Searching crystals of four elements for a chosen elastic constant C44

One by one, 10 crystals of four elements are calculated with PBEsol in the unnamed code, with the goal of finding an elastic constant C44 of 91.11 GPa within 5.00 GPa.

As a starting point, the following table gives the volume per atom of each candidate, taken from earlier calculations.

| candidate | volume per atom (Å³) |
|---|---|
| Ga4SbAs2P (R3m) | 23.42 |
| MgZn3TeS3 (P3m1) | 22.12 |
| AlCuAgIr (P3m1) | 14.17 |
| Al6SbAs4P (P3m1) | 23.39 |
| Ca2SiGeN4 (I-4) | 12.43 |
| TaV2CN2 (P3m1) | 9.38 |
| LiMg4B3N6 (Im-3m) | 10.35 |
| Sr2CuTeO6 (I4/m) | 12.47 |
| ZrAl2W3C2 (P3m1) | 13.86 |
| Sc2AlGaO6 (R3) | 10.32 |

Earlier results for crystals of four elements show that those with a larger volume per atom mostly have a lower elastic constant C44. This trend guides the choice among the candidates. A first calculation on TaV2CN2 yields 197.96 GPa. Being above the target, this result leads us to MgZn3TeS3, which has a larger volume per atom of 22.12 Å³. The calculation returns 21.36 GPa. As the value is too low, the next candidate should have a smaller volume per atom. For AlCuAgIr, with 14.17 Å³, the calculation gives 52.95 GPa. Since the value is too low, we move to a crystal with a smaller volume per atom, namely LiMg4B3N6 at 10.35 Å³. Its result is 35.61 GPa. Contrary to the expected tendency, LiMg4B3N6 lies further from the target. The volume per atom alone does not decide the outcome, and we continue. Being below the target, this result leads us to Sc2AlGaO6, which has a smaller volume per atom of 10.32 Å³. The calculation returns 89.79 GPa. The search thus ends with this crystal, which matches the target of 91.11 GPa within the tolerance. In total it took five runs.